**Screening crystals that contain zirconium for a given density of states near the Fermi level**

This section searches 14 crystals that contain zirconium for a density of states near the Fermi level of 0.619 states/eV per atom, with a tolerance of 0.020 states/eV per atom. The density of states near the Fermi level of each candidate is computed in turn with VASP 6.6.1 at the PBE+rVV10L level. Structural relaxation had been carried out beforehand with PBEsol. For all candidates the mean atomic mass is known in advance. The values are:

| candidate | structure | mean atomic mass (u) |
|---|---|---|
| Zr2Cr2ReW | C2/m | 109.4 |
| ZrTaSi4 | F222 | 64.1 |
| ZrTaNb2N4 | R-3m | 64.3 |
| ZrTaSi2 | Pmc2_1 | 82.1 |
| ZrTiSi4 | F222 | 41.9 |
| Zr3MoN4 | Cmmm | 53.2 |
| ZrHfTi2Si4 | Pmmm | 59.7 |
| Ba3Zr3Sn2C2 | P-4m2 | 94.7 |
| ZrHfCo4Si4 | C2/m | 61.8 |
| Zr2V2ReW | C2/m | 109.1 |
| ZrCuSiP | P4/nmm | 53.5 |
| ZrNbSi2 | Pmc2_1 | 60.1 |
| ZrCu | CsCl type | 77.4 |
| ZrNb3C4 | R-3m | 52.2 |

Among crystals that contain zirconium, a higher mean atomic mass has mostly gone together with a higher density of states near the Fermi level in earlier results, and the choice was made accordingly. The first candidate is ZrTaSi4, with a density of states near the Fermi level of 0.219 states/eV per atom. Because the result is too low, ZrTaSi2 is calculated next, as its mean atomic mass of 82.1 u is higher. It gives 0.418 states/eV per atom. From the last two results, a linear estimate gives roughly 100.3 u for the mean atomic mass. The candidate left that comes nearest is Ba3Zr3Sn2C2 (94.7 u). It gives 0.623 states/eV per atom. Since the result agrees with 0.619 states/eV per atom, this crystal is the one that was looked for.